The aim is to find, among 13 films that contain aluminium, one with an ionisation energy of 5.14 eV, within 0.10 eV. Candidates are calculated one by one with MS2 in VASP. Structure relaxation was done separately, with PBE, before these calculations.

Previously calculated band gap for each candidate:

\begin{tabular}{lrrr}
\hline
candidate & crystal structure & film & band gap (eV) \\
\hline
AlGaIn2As4(010) & Cm & 6.3 Å & 0.57 \\
Al2GaAs3(010) & – & 12 Å, As at the surface & 1.32 \\
Al2B5N7(110) & – & 9 Å, Al at the surface & 0.43 \\
AlN(10-10) & wurtzite & 13.6 Å & 2.89 \\
AlGa2As3(11-20) & P3m1 & 8.1 Å & 1.30 \\
Al2GaAs2P(010) & – & 12 Å, P at the surface & 1.33 \\
Al2O3(100) & C2/m & 17.4 Å & 4.63 \\
AlSb(110) & zinc blende & 11.0 Å & 0.82 \\
Al2GaSbAs2(010) & – & 12 Å, Sb at the surface & 0.80 \\
Al5As4P(11-20) & R3m & 6.0 Å & 0.57 \\
AlBiO3(11-20) & R3c & 10.8 Å & 2.42 \\
ScAlO3(001) & Pnma & 9.9 Å & 3.83 \\
Sc2AlN3(10-10) & P-3m1 & 13.4 Å & 1.02 \\
\hline
\end{tabular}

For films that contain aluminium, previous results link a larger band gap to a higher ionisation energy in most cases, which informs the next choice. The first candidate is Al2GaAs2P(010), with a calculated ionisation energy of 5.47 eV. Since the value is above the target, a candidate with a smaller band gap follows: AlSb(110), at 0.82 eV. Result: 5.12 eV. This is the crystal that was looked for, after two runs.